**Steering the density of GaInAs2 (P-4m2) with the biaxial strain in the (001) plane**

The goal is to find the biaxial strain in the (001) plane at which the density of GaInAs2 (P-4m2) comes to 5.430 g/cm³, give or take 0.005 g/cm³. The tool for this is PBEsol, run in VASP. The calculations could be run only at -1, -0.5, 0, +0.5 and +1 %.

The search begins at +1 %, which gives 5.414 g/cm³.

The result is too low. Basic physics says that stretching a crystal usually lowers its density. This makes +0.5 % the sensible next setting. It returns 5.440 g/cm³. No setting hits the target. The results for +0.5 % and +1 %, two neighbouring settings, bracket 5.430 g/cm³. Both miss by more than the tolerance. The nearest is +0.5 %, which gives 5.440 g/cm³. Drawing a straight line between the two results puts the target at roughly +0.69 %.